### Search over share of Pb replaced by Sn for the target band gap of PbO (P4/nmm)

For PbO (P4/nmm), the share of Pb replaced by Sn is varied until the band gap equals 0.317 eV within 0.070 eV. Each run is a revPBE+D3(BJ) calculation in VASP. The crystal structures were relaxed beforehand with a different method, PBE+D3(BJ). The set of permitted settings is 0, 25, 50, 75 and 100 %. Runs outside this set are not possible.

At 50 %, the first result is 0.644 eV.

The result is above the target. A second run at 0 % is needed to see which way to go, and it gives 1.318 eV.

By a linear estimate, the target lies at about 74 %. Running at the nearest available setting, 75 %, gives 0.274 eV.

The result meets the target of 0.317 eV within tolerance. The search ends after three runs.